The task: find one of 15 crystals of space group Fmmm whose effective hole mass is 0.37 mₑ, within 0.06 mₑ. We calculate candidates one by one with PBEsol in VASP.

We already know the band gap of every candidate from earlier calculations. Here they are.

| candidate | band gap (eV) |
|---|---|
| Cs2Pt3S4 | 1.543 |
| BaTeSe | 0.321 |
| Ca5Mg3C16 | 1.685 |
| Rb2Pt3S4 | 1.327 |
| Rb2Pt3Se4 | 0.938 |
| Cs2Pb2IBr2Cl3 | 1.490 |
| GaTlSeS | 0.345 |
| LaTaN2O | 0.592 |
| Ca3Mg5C16 | 1.663 |
| Cs2Pb2I3Br2Cl | 1.255 |
| Ba2ZrHf2TiPb2O12 | 2.761 |
| ZrSi4GeSn2O16 | 2.402 |
| TiSiO4 | 3.424 |
| Cs2AgAuBr2Cl4 | 0.460 |
| Y2Sc4AlGaN8 | 0.362 |

For crystals of space group Fmmm, earlier results link the two properties: when the band gap is larger, the effective hole mass is mostly larger. We choose candidates with this in mind.

The first candidate is ZrSi4GeSn2O16. Its effective hole mass comes out as 1.62 mₑ.

Above the target. Next comes GaTlSeS, with a smaller band gap of 0.345 eV. It gives 0.52 mₑ.

The result lies above the target. The next candidate needs a smaller band gap. We take BaTeSe (0.321 eV) and get 0.40 mₑ.

This is within the tolerance of the target, and the search stops after three runs.